**Search over pressure for a prescribed lattice parameter c of Al2Ga2InSb5 (Imm2)**

The aim is to find the pressure at which the lattice parameter c of Al2Ga2InSb5 (Imm2) reaches 30.5052 Å, within 0.0500 Å. This is determined by calculations with MACE-MPA-0 in MACE. Calculations are available only at the following settings: 0, 2, 4 and 6 GPa.

A first calculation is carried out at 0 GPa. It gives 31.4785 Å. The present value is too high. As pressure usually shortens the lattice parameters, the appropriate next setting is 2 GPa. The calculation at this setting gives 31.1016 Å. On a linear estimate from the last two runs, the target lies near 5.2 GPa. The closest setting available is 6 GPa, and the result there is 30.5358 Å. The deviation from 30.5052 Å is within the tolerance. The search is therefore complete after three runs.